**Search over biaxial strain in the (0001) plane for a chosen density in ZnCdTeSe (P3m1)**

The density of ZnCdTeSe (P3m1) is to be brought to 5.72 g/cm³ (tolerance 0.01 g/cm³) by varying the biaxial strain in the (0001) plane. Each run uses PBEsol in VASP. Available settings for the runs: -1, -0.5, 0, +0.5 and +1 %. No other values can be run.

Starting at 0 %, the result is 5.68 g/cm³. The value is too low. Stretching a crystal usually lowers its density, so the search moves to -1 %, which gives 5.76 g/cm³. From a linear estimate through the last two points, the target lies at about -0.50 %. The nearest setting available is -0.5 %, which gives 5.72 g/cm³. The target was 5.72 g/cm³, and this result is within tolerance. Done.